Which of 15 crystals that contain gallium has a band gap of 2.227 eV, within 0.090 eV? You calculate the band gap for one candidate at a time with HSE06@PBE in GPAW. The structures come from an earlier relaxation with r2SCAN+D3(BJ), not with the method used here. The table below lists the mean atomic mass of every candidate, which is already known.

| candidate | mean atomic mass (u) |
|---|---|
| GaTeCl (Pnnm) | 77.6 |
| Ga6Te4SeS (Cm) | 86.6 |
| GaInSeS (R3m) | 73.9 |
| GaB7P8 (Pmm2) | 24.6 |
| GaIn3Te4 (Pm) | 115.6 |
| ZnGa2S4 (I-4) | 47.6 |
| GaInTe2 (P6_3mc) | 109.9 |
| GaIn3Te4 (P3m1) | 115.6 |
| GaInS2 (P3m1) | 62.2 |
| Ga6Te2Se3S (Cm) | 78.5 |
| Ga5In3Se6S2 (P3m1) | 76.9 |
| Ga3InS4 (P3m1) | 56.5 |
| Ga3In5Se5S3 (Pm) | 79.6 |
| AlGa4InSe3S3 (Cm) | 62.8 |
| Ga3InSe4 (Cm) | 80.0 |

Past results for crystals that contain gallium guide the search. In these crystals a higher mean atomic mass mostly means a smaller band gap.

Ga6Te4SeS comes first, with a band gap of 1.535 eV.

Since the value falls short of the target, AlGa4InSe3S3 comes next, with a lower mean atomic mass of 62.8 u. It gives 1.923 eV.

Joining the last two results by a straight line, you expect the target at a mean atomic mass of about 44.2 u. You pick ZnGa2S4, at 47.6 u, and get 3.546 eV.

The last two points suggest, on a straight line, a mean atomic mass of roughly 60.0 u. Among the remaining crystals GaInS2 is closest, at 62.2 u. Its result is 1.833 eV.

A straight line through the last two results puts the target at a mean atomic mass of about 58.8 u. Of the candidates left, Ga3InS4 comes nearest with 56.5 u, and it gives 2.180 eV.

The value is close enough to 2.227 eV, so this crystal is the answer.